# Screening crystals of space group C2 for a crystal with a given band gap

Which of 14 crystals of space group C2 has a band gap of 0.9 eV, within 0.2 eV? We answer this by calculating candidates one by one with LDA in Quantum ESPRESSO. These calculations start from structures previously relaxed with PBE. The following table gives the known mean atomic mass for every candidate.

| candidate | mean atomic mass (u) |
|---|---|
| MgSc3HfIn3O12 | 44 |
| MgHfIn6O12 | 54 |
| MgGeSn2N4 | 49 |
| VGaCu4Se8 | 72 |
| ScInGe2O7 | 38 |
| SnCO4 | 32 |
| Si2GeO6 | 25 |
| Li4TaSbO6 | 36 |
| SiCO4 | 17 |
| MgScHfIn5O12 | 51 |
| SiGe3O8 | 31 |
| MgSc6HfO12 | 33 |
| GeCO4 | 25 |
| YScSi2O7 | 27 |

For crystals of space group C2, a higher mean atomic mass mostly goes with a smaller band gap, as earlier results show. We use this to choose among the candidates.

The first candidate is Li4TaSbO6, and its band gap comes out as 3.1 eV.

The value lies above the target, so the next candidate should have a higher mean atomic mass. We choose MgScHfIn5O12 (51 u) and obtain 1.5 eV.

From a linear estimate based on the last two candidates, a mean atomic mass of about 57 u should meet the target. The nearest remaining crystal is MgHfIn6O12, with 54 u, and its result is 1.0 eV.

The result agrees with 0.9 eV within the tolerance, so this is the crystal that was sought.